The question was which of 11 crystals of space group Pmm2 that contain phosphorus came to a band gap of 0.31 eV, within 0.05 eV. Candidates were calculated one after the other with SCAN in VASP 6.6.1. Before these runs, the structures had been relaxed using PBE. Before the runs, the mean atomic mass of all candidates was available, as follows.

| candidate | mean atomic mass (u) |
|---|---|
| GaInSbP | 84.3 |
| InBSbP | 69.6 |
| AlInSbP | 73.6 |
| In4SbAsP2 | 89.7 |
| InBAsP | 57.9 |
| GaIn3Sb3P | 101.3 |
| GaInAsP | 72.6 |
| Al4SbAsP2 | 45.8 |
| Al4As3P | 45.5 |
| Ga4SbAsP2 | 67.2 |
| AlInAsP | 61.9 |

Previous results for crystals of space group Pmm2 that contain phosphorus had shown that the band gap was mostly smaller where the mean atomic mass was higher. This was used to pick candidates.

First candidate: Al4As3P. Its band gap came out as 1.64 eV. Above target, so the search went to GaInSbP, whose mean atomic mass of 84.3 u is higher. Result: 0.00 eV. The last two results, joined by a straight line, placed the target near a mean atomic mass of 77.0 u. The nearest candidate left, AlInSbP at 73.6 u, was run next and gave 0.35 eV. The value fell within the tolerance, so the search ended with this crystal.